### Screening crystals that contain lead by volume per atom

The runs below search 15 crystals that contain lead for one with a volume per atom of 38.5 Å³, within 0.8 Å³. Candidates are taken in turn, and each is calculated with PBE in CP2K 2026.2. Each candidate's mean atomic mass was already known, and these values are collected below.

\begin{tabular}{lrr}
\hline
candidate & structure & mean atomic mass (u) \\
\hline
SnPb3Se4 & P4/mmm & 132 \\
Sr2GaIn2Pb & P3m1 & 114 \\
CdPb2SeS2 & P3m1 & 112 \\
TiPbN2 & R-3m & 71 \\
Zr2TiPb3O9 & Cm & 66 \\
SrAl2PbO6 & P4/mmm & 44 \\
Li2Pb & cubic Laves & 74 \\
Pb2TeS & Pm & 144 \\
Pb3SeS2 & Immm & 127 \\
RuPb2 & rutile & 172 \\
Cd3PbSe2S2 & Pm & 96 \\
PbTiO3 & I4/m & 61 \\
Pb3P2N2 & Pm & 102 \\
TiPbSO2 & Amm2 & 64 \\
GePb3 & P-4m2 & 174 \\
\hline
\end{tabular}

Among crystals that contain lead, earlier results indicate that a higher mean atomic mass mostly goes with a larger volume per atom, so the search was steered by the mean atomic mass of each candidate.

1. The first candidate is Pb2TeS, which gives 33.1 Å³.
2. Since the value lies below the target, the search moves to a higher mean atomic mass and takes RuPb2 (172 u), which yields 26.9 Å³.
3. Contrary to the rule of thumb, RuPb2 took the value further from the target. The mean atomic mass evidently does not decide the outcome by itself, and the search goes on. To bring the value up, the search turns to GePb3, which has a higher mean atomic mass of 174 u. Its result is 38.6 Å³.

This crystal is the one that was looked for, and the search stopped here.